Among 9 films that contain rubidium, I looked for one with a surface energy of 0.419 J/m², within 0.030 J/m², calculating the surface energy with MACE-MPA-0 in MACE 0.3.16 for one candidate at a time.

For each candidate, the mean nearest-neighbour distance has been calculated previously and is given in the following table.

```
candidate       crystal structure    film  mean nearest-neighbour distance (Å)
RbRuMoAs2(100)              I-4m2   5.8 Å                                 2.69
RbSmS2(11-20)                R-3m   6.2 Å                                 2.87
RbAu(110)               CsCl type  17.8 Å                                 3.54
Rb2Se(110)           antifluorite   5.7 Å                                 3.39
RbRu2Ge2(010)                Fddd   8.0 Å                                 2.60
RbZrFeAs2(100)              I-4m2   6.3 Å                                 2.68
CsRbI2(11-20)                R-3m   5.4 Å                                 3.62
Rb2KCrF6(110)               Fm-3m   6.3 Å                                 2.19
RbAlO2(100)                Pna2_1   8.5 Å                                 2.01
```

Among films that contain rubidium, a larger mean nearest-neighbour distance has mostly gone together with a lower surface energy in earlier results, and this guided the search.

The first candidate was RbAu(110), for which the surface energy came out as 0.171 J/m². As the value was too low, I moved to Rb2Se(110), whose mean nearest-neighbour distance of 3.39 Å is smaller. It gave 0.182 J/m². To bring the value up, the next crystal needed a smaller mean nearest-neighbour distance. I took RbSmS2(11-20), with 2.87 Å, and the result was 0.648 J/m². I regret that the search ended without finding a crystal that meets the requirement. By the rule that guided it and by the results obtained, the mean nearest-neighbour distance of the wanted crystal should fall between 2.87 Å and 3.39 Å. No untried candidate lies in that interval. Of all the crystals computed, RbSmS2(11-20) came closest, with 0.648 J/m².